**Finding the biaxial strain in the (11-20) plane at which InAu3Sn4 (P-3m1) has the desired mean nearest-neighbour distance**

This search concerns InAu3Sn4 (P-3m1): which biaxial strain in the (11-20) plane brings its mean nearest-neighbour distance to 2.836 Å, within 0.001 Å? Each run is a calculation with PET-MAD-S 1.6 in UPET 0.3.1. Runs may be made at -2.25, -1.5, -0.75 and 0 %. No other settings are possible.

The initial run at 0 % gives a value of 2.853 Å.

It is known that stretching a crystal usually moves its atoms apart. With the current value too high, this points to -1.5 % as the next setting, which gives 2.836 Å.

This agrees with the target of 2.836 Å within the tolerance. The search stops.